Among 11 crystals of four elements, one with a band gap within 0.200 eV of 4.393 eV is sought. Calculations are performed with PBEsol+D3(BJ) in GPAW for a single candidate at a time. The calculations were performed on structures that had been relaxed with LDA beforehand.

The mean atomic mass of each candidate is already known and is listed below.

```
candidate   structure  mean atomic mass (u)
Al2InSb2As      I-4m2                 81.20
In2CuGeO6       P-6m2                 46.18
CaMgSi2O6        C2/c                 21.65
Mg2SiGeN4          Pc                 25.67
GaIn5As3P3         Pm                 80.13
Al2GaIn3N6       P31m                 46.02
GaInAg2Te4       Fmm2                113.84
GaInCu2O4        P2/m                 46.95
Ga4Sb2AsP         I-4                 78.54
Al2In2As3N         Pm                 65.30
NaLiZn3Te4      P-43m                 81.83
```

Earlier results for crystals of four elements show that those with a higher mean atomic mass mostly have a smaller band gap. This guides the choice of candidates.

1. Starting with GaInAg2Te4, one obtains a band gap of 0.000 eV.
2. This is too low, so a crystal with a lower mean atomic mass is taken next. The choice is Al2GaIn3N6, with a mean atomic mass of 46.02 u, and it gives 0.874 eV.
3. As the result falls short of the target, the next candidate should have a lower mean atomic mass. CaMgSi2O6, at 21.65 u, is chosen and yields 5.323 eV.
4. The last two results, joined by a straight line, point to a mean atomic mass of about 26.74 u. Calculation for the nearest remaining candidate, Mg2SiGeN4 with 25.67 u, returns 3.545 eV.

On the basis of the results so far and the rule that guided the search, the wanted crystal should have a mean atomic mass between 21.65 u and 25.67 u. None of the remaining untried candidates lies in that range, so the search ends here without a match. The closest result was that of Mg2SiGeN4, with 3.545 eV.